In this example, the question is at which strain along [100] under uniaxial stress the volume per atom of Sc2AlN3 (C2/m) reaches 10.06 Å³, within 0.01 Å³. To answer it, we run calculations with PBEsol in VASP. In this tutorial, the only settings we can run are -4.5, -3, -1.5 and 0 %.

At 0 %, the first run comes out at 10.34 Å³. So far the value is too high. Since stretching a crystal usually gives it more volume, the next setting should lie on the side this points to, so we try -1.5 %. It gives 10.24 Å³.

Next, we draw a straight line through the last two points. It meets the target near -4.2 %, so we run at -4.5 %, the closest setting, and get 10.06 Å³. This result is close enough to the target of 10.06 Å³, and the search stops here after three runs.